Which of 9 films that contain scandium reaches an ionisation energy of 5.438 eV, within 0.070 eV? To answer this, the ionisation energy is computed with LAK in VASP for one candidate at a time. Structural relaxation was carried out earlier with PBEsol, and the relaxed structures served as input for these calculations. The following table gives the band gap of the candidates, taken from calculations made earlier.

```json
[
  {"candidate": "ScCuS2(11-20)", "crystal structure": "P3m1", "film": "9.3 Å", "band gap (eV)": 1.4},
  {"candidate": "ScN(11-20)", "crystal structure": "P6_3/mmc", "film": "5.5 Å", "band gap (eV)": 1.2},
  {"candidate": "Y2ScAlO6(11-20)", "crystal structure": "P-6m2", "film": "7.0 Å", "band gap (eV)": 3.7},
  {"candidate": "Sc2AlN3(001)", "crystal structure": "Immm", "film": "18.3 Å", "band gap (eV)": 1.1},
  {"candidate": "ScTlSe2(11-20)", "crystal structure": "R-3m", "film": "3.9 Å", "band gap (eV)": 2.4},
  {"candidate": "ScIn2N3(110)", "crystal structure": "–", "film": "11 Å, Sc at the surface", "band gap (eV)": 1.0},
  {"candidate": "Sc2GaN3(10-10)", "crystal structure": "P-3m1", "film": "10.8 Å", "band gap (eV)": 1.4},
  {"candidate": "ScInN2(001)", "crystal structure": "I4_1/amd", "film": "6.8 Å", "band gap (eV)": 0.6},
  {"candidate": "YScIn2N4(010)", "crystal structure": "–", "film": "9 Å, Y at the surface", "band gap (eV)": 1.7}
]
```

The choice is guided by earlier results for films that contain scandium, where the ionisation energy is mostly higher when the band gap is larger.

The search starts with YScIn2N4(010), and the calculation gives 3.592 eV.

The result falls short of the target, so the search moves to Y2ScAlO6(11-20), whose band gap of 3.7 eV is larger. It gives 5.414 eV.

With this value the crystal meets the requirement, and no further candidates need to be calculated.